## Tuning the density of HfTiN2 (Pmmn) through the biaxial strain in the (001) plane

Question: at which biaxial strain in the (001) plane does the density of HfTiN2 (Pmmn) reach 10.04 g/cm³, within 0.02 g/cm³? Calculations with PBE in VASP answer it. Settings are limited to -1.5, -0.75, 0, +0.75 and +1.5 %.

The search starts at 0 %, which gives 9.83 g/cm³.

Because stretching a crystal usually lowers its density, a value that is too low points to −0.75 % as the next setting. It gives 9.94 g/cm³.

A straight line through the last two runs reaches the target at about −1.43 %. The nearest available setting, −1.5 %, gives 10.04 g/cm³.

This meets the target of 10.04 g/cm³ within tolerance, and no further runs are needed.